Biaxial strain in the (001) plane and the volume per atom of Hf2SiSnO8 (I-4m2)

We search for the biaxial strain in the (001) plane that brings the volume per atom of Hf2SiSnO8 (I-4m2) to 12.17 Å³ within 0.05 Å³, using LAK in VASP. We can run calculations only at -3, -1.5, 0, +1.5 and +3 %.

The search begins at +1.5 %, which gives 12.28 Å³. The current result is too high, and stretching a crystal usually gives it more volume. The search therefore tries −1.5 % next and obtains 11.80 Å³.

With the target bracketed by −1.5 % and +1.5 %, the next setting is 0 %. It returns 12.04 Å³. The available settings do not include one that hits the target. Settings 0 % and +1.5 % are adjacent and their results enclose 12.17 Å³, but both miss the tolerance. Setting +1.5 % gives the closer value, 12.28 Å³. A straight line through the two results crosses the target at about +0.8 %.